For Zn4Be2Se3S3 (Cm), we searched for the share of S replaced by Te at which the density equals 5.13 g/cm³ to within 0.04 g/cm³, using PET-OMat-S as implemented in UPET 0.3.1. Only the settings 0, 33.3, 66.7 and 100 % are accessible in these calculations.

Starting at 0 %, we obtain 4.29 g/cm³. Because the first run was made at an extreme setting and its value came out too low, the search can move in one direction only. With 33.3 %, the result is 4.62 g/cm³. The linear estimate based on the last two runs is about 85 %. At 100 %, the nearest setting available, the result is 5.12 g/cm³. With this, the target of 5.13 g/cm³ is met within the tolerance, and the search is finished after three runs.